Target elastic constant C12 among crystals of space group P-62m

We look among 11 crystals of space group P-62m for an elastic constant C12 of 105 GPa within 8 GPa, calculating one candidate after another with PET-OMat-S in UPET 0.3.1. Known mean nearest-neighbour distances of the candidates, from earlier calculations:

```json
[
  {"candidate": "CaMgCdS3", "mean nearest-neighbour distance (Å)": 2.59},
  {"candidate": "Zr3Ta3NiGe2", "mean nearest-neighbour distance (Å)": 2.69},
  {"candidate": "Mo6Si2Ge", "mean nearest-neighbour distance (Å)": 2.57},
  {"candidate": "Mg10ZnPb", "mean nearest-neighbour distance (Å)": 3.11},
  {"candidate": "TaN", "mean nearest-neighbour distance (Å)": 2.09},
  {"candidate": "Li6CoPb2", "mean nearest-neighbour distance (Å)": 2.78},
  {"candidate": "Zr3P2S3", "mean nearest-neighbour distance (Å)": 2.58},
  {"candidate": "HfIrSi", "mean nearest-neighbour distance (Å)": 2.58},
  {"candidate": "HfTiSi", "mean nearest-neighbour distance (Å)": 2.66},
  {"candidate": "Co2NiIrAs2", "mean nearest-neighbour distance (Å)": 2.36},
  {"candidate": "Ti3Ir3Si2Ge", "mean nearest-neighbour distance (Å)": 2.51}
]
```

Among crystals of space group P-62m, a larger mean nearest-neighbour distance has mostly gone with a lower elastic constant C12 in earlier results, and the choice follows this.

The first run, for HfIrSi, gives 135 GPa. Above the target, so a larger mean nearest-neighbour distance is needed: Zr3Ta3NiGe2, at 2.69 Å, gives 100 GPa. The result meets 105 GPa within the tolerance, and this crystal is the one looked for.